**Search over share of O replaced by Cl for the wanted lattice parameter a of Al2Ga2SnO8 (C2/m)**

This part of the work searches over share of O replaced by Cl for Al2Ga2SnO8 (C2/m) until its lattice parameter a matches 12.24 Å to within 0.01 Å, using PET-OMat-S calculations in UPET. For now, the set of settings we can run is limited to 0, 2.5, 4.17 and 6.25 %.

First up is the run at 6.25 %, which gives 12.27 Å. A value that is too high from the very end of the range narrows things down to one side. Our next run therefore used 4.17 %, and it returned 12.24 Å. This meets the target of 12.24 Å within the tolerance, and the search is finished.